Which of 15 crystals of space group I-4m2 that contain selenium has an effective hole mass of 0.287 mₑ, within 0.020 mₑ? We calculated the effective hole mass for one candidate at a time with PBEsol in VASP 6.6.1.

For each candidate, the band gap from earlier calculations is as follows:

```
candidate	band gap (eV)
CdPb4Se5	0.525
Zn4CdSe3S2	1.186
Mg5TeSe4	1.811
Zn5SeS4	1.811
Zn5Te3Se2	0.963
Zn3SeS2	1.700
Cd3SeS2	0.772
Mg2HgTe2Se	0.738
ScPbSe2I	0.879
Zn5Se2S3	1.622
Al2AgAsSe2	0.783
ZnCd2Te2Se	0.567
Zn3Be2Se4S	1.887
ZnCd2Se3	0.616
Be4CdSe3S2	1.967
```

For crystals of space group I-4m2 that contain selenium, earlier results show that a larger band gap mostly goes with a larger effective hole mass. The choice of candidate follows this.

The first candidate is ZnCd2Se3, with an effective hole mass of 0.157 mₑ.

Too low. A larger band gap should help, so Mg2HgTe2Se (0.738 eV) comes next, giving 0.227 mₑ.

A linear estimate from the last two points suggests a band gap near 0.843 eV. The closest remaining candidate is ScPbSe2I, at 0.879 eV, giving 2.277 mₑ.

Linearly, the target should lie at a band gap of about 0.742 eV. The nearest remaining crystal is Cd3SeS2 (0.772 eV), which gives 0.222 mₑ.

The last two results, taken on a straight line, point to a band gap near 0.775 eV. Next is Al2AgAsSe2, closest at 0.783 eV. It gives 0.280 mₑ.

This crystal matches the target of 0.287 mₑ, and the search stops.